We searched 9 point defects in crystals that contain titanium for one with a defect formation energy of 4.9 eV, within 0.1 eV. Each candidate was calculated in turn with PBEsol in VASP.

For each candidate, the outward shift of the neighbours is known from earlier calculations, as shown in the following table.

| candidate | crystal structure | defect | mean outward shift of neighbours (Å) |
|---|---|---|---|
| HfTiN2 | P2/m | N vacancy (site 2 of 4), cell of 23 atoms | 0.056 |
| Ti3TlC | Pm-3m | C vacancy, cell of 34 atoms | -0.037 |
| Zr2Hf2TiN5 | C2/m | N vacancy (next to 2 Hf, 1 Ti and 3 Zr), cell of 29 atoms | 0.061 |
| TiS | WC type | Ti-on-S antisite, cell of 36 atoms | 0.095 |
| MgTiAl2O6 | P-3m1 | Mg vacancy, cell of 39 atoms | 0.162 |
| Ti2AlC | P6_3/mmc | Ti-on-Al antisite, cell of 32 atoms | 0.003 |
| Ti2SnPb3O9 | Pm | O vacancy (site 5 of 9), cell of 29 atoms | 0.125 |
| Ti3TaAl8 | Imm2 | Al vacancy (site 4 of 8), cell of 23 atoms | -0.042 |
| ZrHfTi2Si8 | Pm | Si vacancy (site 8 of 8), cell of 23 atoms | -0.001 |

The choice of candidates followed a trend from earlier results for point defects in crystals that contain titanium. In these, the outward shift of the neighbours and the defect formation energy mostly rise together.

1. For the Ti-on-S antisite in TiS, the first candidate, the defect formation energy is 2.9 eV.
2. To raise the result, we chose the Mg vacancy in MgTiAl2O6, whose outward shift of the neighbours is larger (0.162 Å). This gives 9.5 eV.
3. A linear estimate places the target near an outward shift of the neighbours of 0.115 Å. The closest remaining candidate is the O vacancy in Ti2SnPb3O9, with 0.125 Å, which gives 4.9 eV.

This is the crystal that was sought.